The strain normal to the plane of Nb2O5 (Pbam) as a function of biaxial strain in the (001) plane

The question is at which biaxial strain in the (001) plane the strain normal to the plane of Nb2O5 (Pbam) reaches 0.26 %, within 0.05 %. Calculations with PBE in the unnamed plane-wave code answer it. Calculations are available only at -1.5, -0.75, +0.75 and +1.5 %, so the answer must be chosen from these settings.

Starting at +1.5 % gives 0.57 %. A value above the target at the extreme first setting leaves only the settings on one side. Of these, +0.75 % comes next and yields 0.27 %. This agrees with the target of 0.26 % within the tolerance, so the search ends after two runs.